# A crystal among crystals of space group I4/mmm with the target elastic constant C44

Here is how I searched 13 crystals of space group I4/mmm for an elastic constant C44 of 73 GPa, to within 5 GPa. Each candidate was calculated separately with PET-OMat-S in UPET 0.3.1. I already had the mean nearest-neighbour distance of every candidate from previous calculations, listed below.

| candidate | mean nearest-neighbour distance (Å) |
|---|---|
| ScRe5Sn2C2 | 2.26 |
| CsHf2P2 | 2.87 |
| Zr2HfCN2 | 2.29 |
| VCu8 | 2.56 |
| MnFe3Pd4 | 2.69 |
| Fe2NiPt | 2.54 |
| CuPdSn | 2.68 |
| HfAl3 | 2.83 |
| BaMg4 | 3.21 |
| CdPb4Se5 | 2.94 |
| YSc4N5 | 2.23 |
| Nb5W2 | 2.82 |
| In | 3.34 |

Earlier results for crystals of space group I4/mmm show that those with a larger mean nearest-neighbour distance mostly have a lower elastic constant C44, so I used that to guide my choice.

1. First up was Zr2HfCN2, at 129 GPa.
2. That was too high. I tried VCu8 next, with a mean nearest-neighbour distance of 2.56 Å, which is larger, and found 76 GPa.

So this is the crystal I was looking for, and I stopped after two runs.